### The volume per atom of TiAu (CsCl type) as a function of pressure

At which pressure does the volume per atom of TiAu (CsCl type) come to 16.789 Å³, within 0.040 Å³? We answer this with r2SCAN calculations in GPAW. Runs are available at 0, 2.5, 5 and 7.5 GPa and at no other setting.

At 0 GPa, the first calculation yields 17.349 Å³. The value so far is too high. Since pressure lowers the volume per atom, the search moves to 5 GPa, which gives 16.816 Å³. This falls inside the tolerance, and no further run is needed.